How to search crystals of space group P4/mmm for a target maximum zone-centre phonon frequency without LO shift

Our goal is a crystal with a maximum zone-centre phonon frequency without LO shift of 298.5 cm⁻¹, within 6.0 cm⁻¹, chosen from 11 crystals of space group P4/mmm. The calculations use AM05 in VASP, and we run them for one candidate at a time. The table below lists the mean atomic mass of each candidate, which is already known:

| candidate | mean atomic mass (u) |
|---|---|
| SrMgTe2 | 92 |
| HfNb3 | 114 |
| TaNb | 137 |
| GaH2F | 23 |
| TiRu2Mo | 86 |
| In2Ir | 141 |
| Ge2TeSe | 88 |
| NbAlCu2 | 62 |
| AlCu2W | 84 |
| Ga2NiPt | 98 |
| MgIn | 70 |

Earlier results for crystals of space group P4/mmm show that those with a higher mean atomic mass mostly have a lower maximum zone-centre phonon frequency without LO shift. We can use this to guide our choice among the candidates. Our first choice is MgIn, and the calculation gives 201.6 cm⁻¹. Too low, so next comes NbAlCu2 with a lower mean atomic mass of 62 u, giving 298.4 cm⁻¹. That is within the tolerance, which means we have found the crystal we wanted.